## The mean nearest-neighbour distance of Cs2BrCl (P4/mmm) as a function of biaxial strain in the (001) plane

At which biaxial strain in the (001) plane does the mean nearest-neighbour distance of Cs2BrCl (P4/mmm) come to 3.6486 Å, within 0.0060 Å? I answered this with PBEsol calculations in CP2K 2026.2. The available settings are -3, -1.5, 0, +1.5 and +3 %. No runs are possible between or beyond these values.

My first run was at +3 %. It gave 3.6974 Å.

The current value is too high. Stretching a crystal usually moves its atoms apart, so I chose +1.5 % as the next setting. It gave 3.6665 Å.

Drawing a straight line through the last two results, I expected the target near +0.6 %. The closest setting I could use was 0 %, which gave 3.6373 Å.

No setting met the tolerance. The target of 3.6486 Å lies between the results for 0 % and +1.5 %, which are neighbouring settings, but neither result is close enough. The closer of the two is 0 %, at 3.6373 Å. A straight line between the two results reaches the target at about +0.6 %.